**Finding the strain along [100] under uniaxial stress at which GdCoNi4 (Cmmm) reaches a set volume per atom**

This search looks for the strain along [100] under uniaxial stress at which the volume per atom of GdCoNi4 (Cmmm) equals 13.24 Å³ within 0.01 Å³. Each run is a PBEsol calculation in VASP. The workflow only runs at a fixed set of settings, so I can choose among 0, +0.5, +1 and +1.5 % and no other values.

The run at +1 % comes first and gives 13.21 Å³. At this point the result was too low. It is known that stretching a crystal usually gives it more volume, so the next run used +1.5 % and gave 13.24 Å³. The value is within the tolerance, which completes the search in two runs.